This search looks for the strain along [1-100] under uniaxial stress that brings the density of W2Se3S (P3m1) to 9.138 g/cm³ within 0.006 g/cm³. All runs use PBE+D3(BJ) in VASP. The available settings are -1, -0.5, 0, +0.5 and +1 %, and runs at settings in between are not possible.

A first run at −1 % comes out at 9.229 g/cm³. Our value at this stage is too high, and stretching a crystal usually lowers its density. The next setting is therefore −0.5 %, with a result of 9.198 g/cm³.

A straight line through the last two runs reaches the target at about +0.47 %. The nearest available setting is +0.5 %, which gives 9.137 g/cm³. Here the result falls within the tolerance around the target 9.138 g/cm³, and the search ends.